# Choosing the biaxial strain in the (111) plane at which InP (zinc blende) attains a required phonon-limited electron mobility at 300 K in the strained plane

At which biaxial strain in the (111) plane does the phonon-limited electron mobility at 300 K in the strained plane of InP (zinc blende) reach 3839.68 cm²/(V s), to within 30.00 cm²/(V s)? Calculations with PBEsol in Quantum ESPRESSO are used to find out. Mobilities combine HSE06 bands (VASP) with GGA electron–phonon couplings (Quantum ESPRESSO). Calculations can be run only at the following settings: -1.5, -0.75, 0, +0.75 and +1.5 %.

The first run, at 0 %, gives 3660.88 cm²/(V s). The value is too low. A single run cannot tell us in which direction to move, so we try -1.5 % next, which gives 3426.48 cm²/(V s). The last step went the wrong way, so the next run is at +0.75 %, on the other side. It gives 3845.70 cm²/(V s). The result falls within the tolerance, so no further runs are needed. In all, three runs were made. If we interpolate between the runs, the value of exactly 3839.68 cm²/(V s) corresponds to about +0.726 %.